The question for SiC (zinc blende) is which biaxial strain in the (111) plane puts its minimum optical phonon frequency at 790.35 cm⁻¹, allowing 1.00 cm⁻¹ either way. We find out with PBEsol calculations in VASP 6.6.1. The settings available for the runs were -1, -0.5, +0.5 and +1 %, and no others.

The first run, at +1 %, gives 766.04 cm⁻¹. With the first run at an extreme setting and its value too low, every remaining setting lies on one side of it. Of these, we take +0.5 % next, and it gives 776.33 cm⁻¹. Drawing a straight line through the last two results, we expect the target at about −0.18 %. The nearest setting we can use is −0.5 %. It gives 790.22 cm⁻¹. Since the result now agrees with the target within the tolerance, no further runs are needed.